**Finding the pressure that gives In7Cu2Ag2Au (P2) a set volume per atom**

We sought the pressure at which the volume per atom of In7Cu2Ag2Au (P2) reached 19.013 Å³ to within 0.070 Å³, using PET-OMAD-S calculations in UPET. Only the settings 0, 2, 4 and 6 GPa were accessible to the calculations.

We started at 6 GPa, which gave 18.633 Å³. So far the value had been too low. As pressure lowers the volume per atom, the search continued at 2 GPa, where the result was 19.453 Å³. A straight line through the last two runs reached the target at about 4.1 GPa. The nearest available setting was 4 GPa, which gave 19.009 Å³. The value was within the tolerance, which ended the search.

The runs described above are summarised below in chronological order.

| pressure (GPa) | volume per atom (Å³) |
|---|---|
| 6 | 18.633 |
| 2 | 19.453 |
| 4 | 19.009 |